The question is which strain along [111] under uniaxial stress brings the volume per atom of ZnTe (zinc blende) to 28.233 Å³, with a tolerance of 0.030 Å³. It is answered with PBEsol calculations in Quantum ESPRESSO 7.5. The available settings are limited to 0, +1, +2 and +3 %.

A first run at +3 % yields 28.400 Å³.

The value so far is too high. Since stretching a crystal usually gives it more volume, the next setting is +2 %, which gives 28.228 Å³.

The value falls inside the tolerance, which ends the search.